# Pressure required for a given mean nearest-neighbour distance of VHI (P6_3/mmc)

The objective is a mean nearest-neighbour distance of 2.000 Å for VHI (P6_3/mmc), to within 0.005 Å, by adjusting the pressure. Each run is a PBE calculation in VASP. Only the following settings can be evaluated: 0, 2, 4 and 8 GPa.

The first run, at 0 GPa, gives 2.113 Å.

With the result too high, the next setting is chosen on the side indicated by physics: pressure usually brings the atoms closer together. The run at 4 GPa returns 2.049 Å.

The linear estimate based on the last two runs is approximately 7.1 GPa. The closest setting that can be used is 8 GPa, and it yields 2.003 Å.

This meets the tolerance, and the search is complete after three runs.

The table below lists each run described above, in the order performed.

```
pressure (GPa)  mean nearest-neighbour distance (Å)
0                                             2.113
4                                             2.049
8                                             2.003
```